Which of 11 crystals of space group P2_1/m has a band gap of 2.819 eV, to within 0.100 eV, is determined by calculating one candidate after another with rev-vdW-DF2 in VASP. Earlier calculations provide the volume per atom of every candidate, as summarised in the table below.

| candidate | volume per atom (Å³) |
|---|---|
| WMoSe3S | 19.96 |
| CrMoO6 | 12.32 |
| ReMoTe4 | 25.56 |
| Pb3SO6 | 16.53 |
| Pb3SeO6 | 17.38 |
| Pt2Se3S | 20.02 |
| Pb3TeO6 | 18.23 |
| ReMoSe4 | 20.82 |
| TiTeSe | 24.26 |
| SbAsO4 | 14.83 |
| PtSeS | 19.47 |

Candidates were chosen with reference to earlier results for crystals of space group P2_1/m, which show that a larger volume per atom mostly goes with a smaller band gap.

The search is started with PtSeS, which gives 0.000 eV. With the result below the target, SbAsO4 is selected next for its smaller volume per atom of 14.83 Å³. This yields 3.050 eV. Based on a straight line through the last two values, the target lies at a volume per atom of approximately 15.18 Å³. The closest candidate not yet calculated is Pb3SO6, at 16.53 Å³, and its result is 2.828 eV. This crystal is thus the one sought, and no further candidates were calculated. In total, three runs were made.